Among 8 crystals that contain cadmium, which one reaches a Young's modulus of 78 GPa, to within 2 GPa? Candidates are calculated one by one with MACE-MPA-0+D3(BJ) in MACE. For each candidate, the table below lists the formation energy from earlier calculations.

```
candidate          formation energy (eV/atom)
Cd3Te3O10 (P2_1)                       −1.273
Cd4Te2SeS (Cm)                         −0.463
Cd4HgTe5 (Imm2)                        −0.304
MgZnCdTe3 (P3m1)                       −0.499
MgZn3Cd2O6 (Cm)                        −1.632
BeCd3Se2S2 (Cmm2)                      −0.667
ZnCdP2O7 (C2)                          −2.141
BeCd2HgS4 (Pmm2)                       −0.625
```

For crystals that contain cadmium, those whose formation energy is higher have mostly had a Young's modulus that is lower, according to earlier results. That guides which candidate comes next. First candidate: ZnCdP2O7, with a Young's modulus of 118 GPa. The result is above the target. I turn to a crystal with a higher formation energy, Cd3Te3O10 (−1.273 eV/atom), which gives 60 GPa. A linear estimate from the last two results gives a formation energy of about −1.542 eV/atom. The closest remaining candidate is MgZn3Cd2O6 (−1.632 eV/atom). Its result is 78 GPa. This is the crystal that was looked for, so the search ends here.